This section searches 11 crystals of two elements for one with a maximum zone-centre phonon frequency without LO shift of 683.3 cm⁻¹. A deviation of 20.0 cm⁻¹ is allowed. Each candidate is calculated separately with LDA in the unnamed plane-wave code.

Each candidate has a known mean atomic mass. These values are given below.

| candidate | mean atomic mass (u) |
|---|---|
| Ge3Sn (P3m1) | 84 |
| CsK4 (C2/m) | 58 |
| MnSe (rock salt) | 67 |
| Cu2O (Pn-3m) | 48 |
| Ti2O3 (R-3c) | 29 |
| TiO2 (P4_2/nmc) | 27 |
| SnC (zinc blende) | 65 |
| GaPt3 (Cu3Au type) | 164 |
| WSi2 (P6/mmm) | 80 |
| CrB (Cmcm) | 31 |
| GePb (zinc blende) | 140 |

Earlier results for crystals of two elements show a trend. Those with a higher mean atomic mass mostly have a lower maximum zone-centre phonon frequency without LO shift. We use this to guide the choice.

The first candidate is WSi2. Its maximum zone-centre phonon frequency without LO shift comes out as 388.6 cm⁻¹. Since the value is too low, the search moves to a lower mean atomic mass. The next candidate is Ti2O3, with 29 u. It gives 564.1 cm⁻¹. This result is too low. So the next candidate should have a lower mean atomic mass. I chose TiO2, with a mean atomic mass of 27 u. It gives 694.1 cm⁻¹. The target of 683.3 cm⁻¹ is met within the tolerance. The search over crystals took three runs.